This search varies the shear strain between [1-100] and [11-20] for SnC (P6_3mc). The target is a minimum direct gap of 0.659 eV, give or take 0.008 eV. The calculations use PBEsol in GPAW. Calculations can be done for 0, +1.5, +3 and +4.5 % and for no other setting.

First run: at 0 %, the value is 0.818 eV.

The first run sat at the edge of the available settings. Its value came out too high. All remaining candidates lie on one side, and +1.5 % is next. It yields 0.768 eV.

A linear estimate from the last two runs points to about +4.8 %. We run at +4.5 %, the closest setting available. The result is 0.657 eV.

The tolerance is met, so the search ends. It took three runs in total.